Among 10 films that contain bromine, a crystal with an electron affinity of 3.331 eV, within 0.100 eV, is sought. Candidates are calculated one after the other with LDA in CP2K 2026.2. Prior to these calculations, all structures were relaxed with r2SCAN.

Below, the candidates are listed together with their band gap, known from earlier calculations.

| candidate | crystal structure | film | band gap (eV) |
|---|---|---|---|
| MgInBr3(001) | Pnma | 7.6 Å | 3.17 |
| Cs2SnBr6(111) | Fm-3m | 18.7 Å | 1.35 |
| Cs2ScCoBr6(10-10) | P-3m1 | 19.7 Å | 0.55 |
| CsCaBr3(10-10) | P6_3/mmc | 20.0 Å | 4.06 |
| Na3BrCl2(110) | I4/mmm | 8.6 Å | 4.52 |
| RbKIBr(110) | P4/mmm | 13.8 Å | 3.83 |
| Rb2CuBr2Cl2(001) | Cmce | 3.6 Å | 0.86 |
| Si2Ge2Br(0001) | – | 13 Å, H-capped, Br at the surface | 0.41 |
| CdBiS2Br(010) | C2/m | 8.0 Å | 1.67 |
| AgBr(110) | rock salt | 14.0 Å | 0.45 |

The selection is guided by a trend seen in earlier results for films that contain bromine: where the band gap is larger, the electron affinity is mostly smaller. A first calculation was made for Rb2CuBr2Cl2(001), giving 5.132 eV. The last result lies above the target, which points to a crystal with a larger band gap. MgInBr3(001), at 3.17 eV, produces 3.335 eV. This crystal is therefore taken to be the one sought, and the search is concluded after two runs.